The question is at which share of P replaced by Sb the lattice parameter c of In2AsP (R3m) reaches 21.4730 Å, within 0.0600 Å. I answer it with PET-OMAD-S calculations in UPET 0.3.1. I can run the calculations only at the following settings: 0, 25, 50, 75 and 100 %.

I begin with a run at 75 % and obtain 21.5756 Å.

The result exceeds the target. To see which way to move, I make a second run at 50 %, which gives 21.2859 Å.

Result of the search: no setting qualifies. The target of 21.4730 Å sits between the values from 50 % and 75 %, two neighbouring settings, and both miss the tolerance. The best I have is 75 %, at 21.5756 Å. A straight line through both results crosses 21.4730 Å at about 66 %.